Search for the strain along [001] under uniaxial stress that gives K2SnCl6 (P4/mnc) the wanted volume per atom

Here the question is at what strain along [001] under uniaxial stress the volume per atom of K2SnCl6 (P4/mnc) comes to 27.841 Å³ within 0.020 Å³, and it is answered by PET-MAD-S 1.6 calculations run in UPET. Runs are restricted to -3, -1.5, 0, +1.5 and +3 %.

At −1.5 %, the initial value is 27.908 Å³.

It is known that stretching a crystal usually gives it more volume. With the current value too high, −3 % is chosen next and yields 27.829 Å³.

With this value inside the tolerance, the search is complete.

By interpolation, the setting that gives exactly 27.841 Å³ is close to −2.77 %.